For In4Sb3As (P-43m), we seek the share of In replaced by Al at which the volume per atom comes to 29.4 Å³ within 0.3 Å³, using PBEsol calculations in VASP. Calculations are available only at 0, 25, 50, 75 and 100 %, so the answer must be chosen from these settings.

A first calculation at 100 % yields 27.6 Å³.

The value from the first run, made at a limiting setting, falls below the target. The search therefore continues on the only side left, where 50 % gives 30.1 Å³.

The last two points, joined by a straight line, meet the target at roughly 64 %. The closest available setting is 75 %, with a result of 28.8 Å³.

No available setting meets the target. The results for 50 % and 75 %, which are neighbouring settings, bracket 29.4 Å³, but neither lies within the tolerance. The closer is 75 %, with 28.8 Å³, and a straight line between the two results reaches 29.4 Å³ at about 63 %.